A prescribed volume per atom for AlB5N6 (P3m1) and the pressure required to reach it

The aim is to find the pressure that brings the volume per atom of AlB5N6 (P3m1) to 6.54 Å³, within 0.01 Å³. This is done by a sequence of calculations with PET-OMat-S in UPET. The settings open to calculation are restricted to 0, 3, 6 and 9 GPa.

The search is begun at 0 GPa, where 6.71 Å³ is obtained. The value obtained so far is too high. Since pressure lowers the volume per atom, the next run is made at 6 GPa, which gives 6.59 Å³. A linear estimate from the last two runs places the target at about 8.5 GPa. The run is therefore made at 9 GPa, the nearest available setting, and yields 6.53 Å³. This value lies within the tolerance of the target, so the search is concluded after three runs.